Calculations with revPBE in GPAW were run one candidate at a time to find which of 10 crystals of space group Amm2 gives a band gap of 1.02 eV within 0.10 eV. Before these calculations, all structures were relaxed with r2SCAN. The mean atomic mass was known for each candidate in advance:

```
candidate	mean atomic mass (u)
Zr3Ta3Mo2Si4	93.40
Ba3HfTi2O9	55.35
Ag5PS4Cl2	64.12
KScPb2O6	59.44
Ta3VSe10	98.82
Sc2TaNbN4O2	45.18
K5PS4Cl2	35.47
In5PS4Cl2	67.02
MgZn2CdS4	49.46
Li5PS4Cl2	22.07
```

Previous results for crystals of space group Amm2 had shown that a higher mean atomic mass was mostly accompanied by a smaller band gap, and the next pick was based on this.

A first calculation for Sc2TaNbN4O2 returned 1.35 eV.

With the result too high, the search moved to a higher mean atomic mass: MgZn2CdS4 (49.46 u), which gave 2.01 eV.

For MgZn2CdS4, the value went the wrong way despite the mean atomic mass. Other factors evidently played a part, and the search went on. To bring the value down, a higher mean atomic mass was needed. Ag5PS4Cl2, at 64.12 u, was calculated and returned 1.48 eV.

Too high. The next candidate, In5PS4Cl2, had a higher mean atomic mass (67.02 u) and gave 1.05 eV.

This crystal satisfied the criterion, and the search was closed.